We search 10 crystals of space group P4/mbm for one with a longitudinal speed of sound of 8.647 km/s, give or take 0.200 km/s, running PET-MAD-S 1.6 in UPET for one candidate at a time.

For each candidate, the mean nearest-neighbour distance is already known from earlier calculations. The table collects these values.

```
candidate  mean nearest-neighbour distance (Å)
KCaI3                                    3.225
KAsTe2                                   2.993
Cs2IF                                    3.159
YB2C2                                    1.756
Rb3SiH7                                  2.063
TiTa2Si2                                 2.498
La2Pd2Bi                                 2.931
CsPbI3                                   3.353
LaB2C2                                   1.803
TiNb2Si2                                 2.518
```

The choice follows a trend from earlier results: in crystals of space group P4/mbm, the mean nearest-neighbour distance and longitudinal speed of sound mostly move in opposite directions, so a larger mean nearest-neighbour distance points to a lower longitudinal speed of sound. TiTa2Si2 goes first, with a longitudinal speed of sound of 5.791 km/s. Since the value is too low, we try LaB2C2, which has a smaller mean nearest-neighbour distance (1.803 Å). Result: 7.053 km/s. The result lies below the target. Next is YB2C2, whose mean nearest-neighbour distance is smaller (1.756 Å), and it yields 8.579 km/s. The result meets the target of 8.647 km/s, so this crystal is the answer.